At which biaxial strain in its plane does the minimum direct gap of HfSe2 (single layer) come to 1.24 eV, within 0.01 eV? We answered this with PBE+SOC calculations in GPAW. The crystal structures had been relaxed beforehand with PBEsol. Only 0, +1, +2 and +4 % are available as settings for the runs.

We started at 0 %. This gives 1.16 eV. An extreme setting was tried first. It gave a value that was too low, which left settings on one side only. The second run, with +2 %, gave 1.24 eV. The target was 1.24 eV, and this result is within the tolerance. The search ended after two runs.